# A target maximum zone-centre phonon frequency without LO shift among crystals that contain platinum

Among 13 crystals that contain platinum, one with a maximum zone-centre phonon frequency without LO shift of 216.9 cm⁻¹, within 20.0 cm⁻¹, is sought. Candidates are calculated one at a time with PBEsol in VASP. Known for all candidates is the mean atomic mass, listed here:

| candidate | mean atomic mass (u) |
|---|---|
| Pt2SiGe (Pmma) | 122.72 |
| NiPtMo2 (Pmm2) | 111.42 |
| Sr2PtSO6 (C2/m) | 49.84 |
| PtIr (R-3m) | 193.65 |
| AlPt (R-3m) | 111.03 |
| CuPtSb2 (P-3m1) | 125.54 |
| CdPt (P4/mmm) | 153.75 |
| NiPtRu2 (P3m1) | 113.98 |
| Al4CoPt (P4/mmm) | 60.32 |
| AgPt (P-3m1) | 151.48 |
| FePt (P4/mmm) | 125.46 |
| Ga2Pt (antifluorite) | 111.51 |
| Sr2PtSeO6 (C2/m) | 54.53 |

For crystals that contain platinum, earlier results show that the maximum zone-centre phonon frequency without LO shift is mostly lower when the mean atomic mass is higher, so the next candidate is chosen with that in mind. Calculated first, NiPtMo2 gives a maximum zone-centre phonon frequency without LO shift of 242.6 cm⁻¹. The result is too high. Next is NiPtRu2, whose mean atomic mass is higher at 113.98 u, and it gives 286.9 cm⁻¹. NiPtRu2 goes the wrong way, which shows that mean atomic mass is not all that matters. The search continues from here. Since the value is too high, CuPtSb2 follows, with its higher mean atomic mass of 125.54 u. The result is 217.4 cm⁻¹. That meets the target: CuPtSb2, with 217.4 cm⁻¹, found in three runs.